Pressure as a control on the volume per atom of SiSnPb2Sb4 (I-4)

We want the volume per atom of SiSnPb2Sb4 (I-4) at 27.4 Å³, within 0.1 Å³. Calculations with PET-MAD-S 1.6 in UPET tell us which pressure achieves this. Runs are available at 0, 1.5, 3 and 4.5 GPa and at no other setting, so the answer must be one of these.

At 0 GPa, our first run yields 28.0 Å³.

The last value is too high, and pressure lowers the volume per atom. So we step to 3 GPa, where the calculation returns 26.7 Å³.

A linear estimate from the last two runs points to about 1.4 GPa. We run at 1.5 GPa, the closest setting we have, and get 27.3 Å³.

We are now within the tolerance, so no further run is needed. The search takes three runs in total.

All runs from the steps above appear below, listed in the order we made them.

| pressure (GPa) | volume per atom (Å³) |
|---|---|
| 0 | 28.0 |
| 3 | 26.7 |
| 1.5 | 27.3 |